At which biaxial strain in the (0001) plane does the band gap of CaZnO2 (P3m1) reach 2.140 eV, within 0.010 eV? We answer this with PBEsol calculations in Quantum ESPRESSO. Only the settings -2, -1, 0, +1 and +2 % are available for runs.

The first run, at −2 %, gives 2.367 eV. The first result, taken at an end of the range, was too high. This leaves only one direction open. Running with −1 % gives 2.324 eV. The step helped but was too small. At 0 % the result is 2.277 eV. The linear estimate from the last two runs is about +2.9 %. We use the closest setting, +2 %, and get 2.135 eV. This falls within the tolerance. The search is complete after four runs.